At what biaxial strain in the (001) plane does the mean nearest-neighbour distance of Hf2S3O (P2_1) reach 2.3026 Å, to within 0.0009 Å? We answer this with PBE calculations in GPAW. Since calculations could be done at -2.4, -1.2, 0, +1.2 and +2.4 % only, the question must be answered among these values.

We begin at +2.4 % and obtain 2.3058 Å.

With the value too high, the relevant fact is that stretching a crystal usually moves its atoms apart. Accordingly the next run uses 0 %, giving 2.2986 Å.

A linear estimate based on the last two results gives about +1.3 %. The closest setting available is +1.2 %, and there the result is 2.3025 Å.

This is within the tolerance, so the search ends here.